**Screening crystals that contain selenium by volume per atom**

The task is to find, among 16 crystals that contain selenium, a crystal with a volume per atom of 28.449 Å³, to within 0.400 Å³. Each candidate is calculated separately with SevenNet-0+D3(BJ) in SevenNet.

We start from what is known. The following table lists the mean atomic mass of each candidate.

| candidate | structure | mean atomic mass (u) |
|---|---|---|
| Ga3Tl3TeSe5 | Cm | 112 |
| AlCdAsSe | R3m | 73 |
| Ga4TeSeS2 | P3m1 | 69 |
| Sb2Se3 | Pnnm | 96 |
| In8TeSe4S3 | P3m1 | 91 |
| WMo3Se2S6 | Imm2 | 68 |
| ZnAlAsSe | R3m | 62 |
| Ga4TeSe2S | P3m1 | 75 |
| BiSbTeSe2 | R-3m | 123 |
| GaInSeS2 | Cmc2_1 | 66 |
| Ga6In2Se5S3 | P3m1 | 71 |
| CdHg3Se4 | Cm | 129 |
| W2SeS3 | P-3m1 | 90 |
| Sb8Se3S9 | Pm | 75 |
| Cd3HgSe4 | Cm | 107 |
| Sb2As2Te3Se3 | Cm | 101 |

Earlier results for crystals that contain selenium show that those with a higher mean atomic mass mostly have a larger volume per atom. We use this to guide the choice.

We begin with Ga4TeSe2S. Its volume per atom comes out as 25.032 Å³. We are below the target, so the next crystal should have a higher mean atomic mass. Sb2Se3 fits, with 96 u, and gives 25.808 Å³. The result falls short of the target. So we look for a higher mean atomic mass and take Ga3Tl3TeSe5, with 112 u. Its result is 28.562 Å³. The result lies within the tolerance, so we have found the crystal we wanted after three runs.